### Crystals that contain magnesium: screening by longitudinal speed of sound

Target: a longitudinal speed of sound of 6.9 km/s ± 0.2 km/s, sought among 11 crystals that contain magnesium. Each candidate is a separate PBEsol calculation in VASP.

Values of volume per atom from earlier calculations are listed for every candidate below.

\begin{tabular}{lrr}
\hline
candidate & structure & volume per atom (Å³) \\
\hline
MgS & rock salt & 17.35 \\
MgCdSn2O6 & R3 & 12.13 \\
MgZnS2 & R3m & 20.84 \\
MgIn2O4 & spinel & 12.82 \\
Mg3ZnO4 & R-3m & 9.44 \\
CaMgAl4O8 & F-43m & 10.18 \\
Mg6HgO7 & I4/mmm & 10.40 \\
Mg4Te3Se & Pmm2 & 31.42 \\
Mg2TeSe & Pmn2\_1 & 29.52 \\
Mg4SiPbO8 & F-43m & 10.76 \\
MgNiBi & half-Heusler & 19.66 \\
\hline
\end{tabular}

Among crystals that contain magnesium, a larger volume per atom has mostly gone with a lower longitudinal speed of sound in earlier results. The search used this as a guide.

The first candidate is CaMgAl4O8, with a longitudinal speed of sound of 8.8 km/s. With the result too high, the next choice is MgNiBi, which has a larger volume per atom (19.66 Å³). The calculation gives 3.9 km/s. Draw a straight line through the last two results. It reaches the target near a volume per atom of 13.86 Å³. The closest remaining candidate is MgIn2O4 (12.82 Å³), and it gives 6.1 km/s. On a linear estimate the target corresponds to a volume per atom of about 10.33 Å³. Among those left, Mg6HgO7 lies closest with 10.40 Å³. Its result is 6.8 km/s. This crystal meets the target within the tolerance, and the search finished after four runs.